Which of these 11 crystals of four elements reaches an elastic constant C13 of 67.16 GPa, to within 6.00 GPa? Candidates were calculated one by one, PET-OMat-S in UPET.

Each candidate already has a calculated volume per atom from earlier work. These are the values:

```
candidate,volume per atom (Å³)
Co2PdRuSi8 (R3m),14.24
In2BSb2As (I-4m2),27.60
ZrFePdSi2 (I-4m2),14.83
Al4CoNiCu2 (P4/mmm),12.50
Ga2In3As3P2 (R3m),26.08
BaTiAl4Au4 (P4mm),20.66
Zn3HgTe3Se (R3m),29.85
FeNiPtW (P4mm),13.66
Ru3Mo3SiGe2 (P-6),14.74
TiNiPd2Ge2 (P-6m2),14.78
TiCrCN (R3m),9.40
```

Previous results for crystals of four elements say that a larger volume per atom mostly means a lower elastic constant C13, at least within this group. The search relies on that.

The calculated elastic constant C13 of Al4CoNiCu2, the first candidate, is 120.95 GPa. Above target, so the next candidate has a larger volume per atom: BaTiAl4Au4 at 20.66 Å³. It gives 66.95 GPa. This crystal meets the target within the tolerance. Total: two runs.